### Search over share of W replaced by Ta for a target formation energy in PtW3 (Pm-3n)

At which share of W replaced by Ta does the formation energy of PtW3 (Pm-3n) come to -0.15 eV/atom, within 0.05 eV/atom? The question was answered with PET-OMAD-S calculations carried out in UPET. Runs are available at 0, 16.7, 66.7, 83.3 and 100 % and at no other settings, which means the setting in question can only be one of these.

The search begins at 16.7 %, where the result is -0.07 eV/atom.

Being too high, this value calls for a second run to settle the direction, made at 0 % and giving 0.00 eV/atom.

Since the result moved away from the target, the search turns to the other side, at 83.3 %, where the value is -0.37 eV/atom.

With the target enclosed by the runs at 16.7 % and 83.3 %, the calculation is repeated at 66.7 %, in between, yielding -0.30 eV/atom.

The settings 16.7 % and 66.7 % sit next to each other and their results enclose -0.15 eV/atom, but both fall outside the tolerance. Of the two, 16.7 % comes closest, at -0.07 eV/atom. A straight line drawn between the results meets the target at roughly 34 %.